Among 10 crystals of space group I-4m2 that contain arsenic, a crystal is sought with a bulk modulus of 40.74 GPa, within a tolerance of 0.90 GPa. The bulk modulus of each candidate is calculated in turn with PBE, using GPAW.

For each candidate, the formation energy has been determined in earlier calculations. These values are collected below.

| candidate | formation energy (eV/atom) |
|---|---|
| Al3SbAs2 | -0.35 |
| Al3Sb2As | -0.25 |
| Al2InAs2N | -0.31 |
| Al3AsP2 | -0.58 |
| AlIn2As3 | -0.31 |
| Ga3SbAs2 | -0.26 |
| AlIn2As2P | -0.32 |
| In3Sb2As | -0.15 |
| In3AsP2 | -0.25 |
| AlGa2SbAs2 | -0.31 |

Previous results for crystals of space group I-4m2 that contain arsenic indicate that the bulk modulus is mostly lower where the formation energy is higher. This relation informs the selection.

For Al3Sb2As, the first candidate, the calculation yields 54.58 GPa.

This result is too high, so a crystal with a higher formation energy is taken next: In3Sb2As, with a formation energy of -0.15 eV/atom. It gives 41.14 GPa.

The result matches the target of 40.74 GPa, so this crystal is the one sought.